### Locating a chosen shear modulus among crystals of four elements

Which of 11 crystals of four elements has a shear modulus of 63 GPa, within 3 GPa? To find out, the shear modulus is calculated with SevenNet-l3i5 in SevenNet for one candidate at a time. Each candidate has a volume per atom known from earlier calculations. These values appear in the following table.

| candidate | structure | volume per atom (Å³) |
|---|---|---|
| SiGePb2O8 | C2/m | 11.62 |
| LuYAl2O6 | P2_1/c | 12.21 |
| Sr2TiGeO6 | Fm-3m | 11.82 |
| Sr3ZnFe2O6 | P4/mmm | 14.29 |
| Cr3WMo2N6 | Cm | 9.26 |
| AlGa3Ag4O8 | R-3m | 12.25 |
| LuTaSi2O8 | I-4m2 | 11.01 |
| Mn2ZnCdO4 | P4/mmm | 11.82 |
| Cd6TeSe2S3 | P3m1 | 29.00 |
| La2YAlO6 | R-3 | 13.36 |
| TiTaNbC3 | Pm | 10.98 |

Previous results for crystals of four elements indicate that a larger volume per atom mostly comes with a lower shear modulus. Candidates are chosen with this in mind.

1. The first candidate is Cd6TeSe2S3, whose shear modulus comes out at 14 GPa.
2. Being too low, the value points to a smaller volume per atom. Accordingly, Sr3ZnFe2O6 (14.29 Å³) is calculated next, giving 49 GPa.
3. With the last value too low, AlGa3Ag4O8 is taken next, as its volume per atom (12.25 Å³) is smaller. The calculation yields 46 GPa.
4. The step to AlGa3Ag4O8 did not bring the value closer to the target, despite the rule of thumb. Evidently the volume per atom is not the only factor, and the search proceeds. With the last value too low, TiTaNbC3 is taken next, as its volume per atom (10.98 Å³) is smaller. The calculation yields 180 GPa.
5. Drawing a straight line through the last two points, one expects the target at a volume per atom of roughly 12.09 Å³. The nearest remaining crystal is LuYAl2O6, with 12.21 Å³, which yields 62 GPa.

This crystal is the one sought, and the search ends after five runs.